The aim is an electron affinity of 3.296 eV (tolerance 0.040 eV) for Si3Ge (P3m1), to be reached by adjusting the thickness of a hydrogen-capped film with (11-20) faces. All runs are carried out with SIESTA at the PBE level. The calculations were performed on structures previously relaxed at the LDA level. The available settings are restricted to 3.8, 5.8, 7.7 and 9.6 Å.

A first calculation is made at 7.7 Å, with the result 3.086 eV. Too low a value is obtained, and with one run alone the direction cannot be judged. A second run at 5.8 Å gives 2.892 eV. The change moved the value away from the target. A run on the other side, at 9.6 Å, gives 3.287 eV. The target of 3.296 eV is thus reached within the tolerance, and the search ends here.

The following table lists every run mentioned in the preceding text, in the sequence in which the runs were made.

```
thickness (Å)  electron affinity (eV)
7.7                             3.086
5.8                             2.892
9.6                             3.287
```